The target was a volume per atom of 17.3 Å³, within 0.2 Å³, and the candidates were 12 crystals of space group Im-3m. I calculated them one at a time with PBE in VASP. Each candidate's mean atomic mass was known in advance and is given here.

```
candidate    mean atomic mass (u)
Al12CuPt3                      61
Ti12Al3InN4                    41
Tm3Ni6Si2                      83
W3Mo5                         129
Mn4Co6IrSi6                    55
Al12Cu3Pt                      44
Ta5W3                         182
Re3MoO12                       53
Lu4Ga12Ni                      94
Sc4MnRu6Ge6                    75
Al4NiCu3                       45
Y4Ga12Fe                       73
```

I relied on a trend seen in earlier results for crystals of space group Im-3m: a higher mean atomic mass mostly came with a larger volume per atom. The first candidate was Tm3Ni6Si2, and its volume per atom came out as 14.9 Å³. Since the value was too low, I went for W3Mo5, with a higher mean atomic mass of 129 u. It came out at 15.9 Å³. That was too low, so I took a crystal with a higher mean atomic mass next: Ta5W3, with a mean atomic mass of 182 u. It gave 17.3 Å³. That was within the tolerance of the target, so this crystal was the one I was looking for.